# Locating the biaxial strain in the (0001) plane at which GeSn (R-3m) reaches a target Fermi velocity

Target: a Fermi velocity of 5.016 ×10⁵ m/s for GeSn (R-3m), within 0.030 ×10⁵ m/s. Variable: biaxial strain in the (0001) plane. Method: PBEsol in VASP 6.6.1. The available settings are limited to 0, +1, +2 and +3 %.

First run, at 0 %: 5.487 ×10⁵ m/s. Run one sat at the edge of the available settings and came out too high. With one side left to search, +1 % is next. Result: 5.214 ×10⁵ m/s. The last two runs, joined by a straight line, put the target near +1.7 %. The run at +2 %, the closest setting available, gives 5.010 ×10⁵ m/s. The target is 5.016 ×10⁵ m/s, and this result is within tolerance. The search ends after three runs.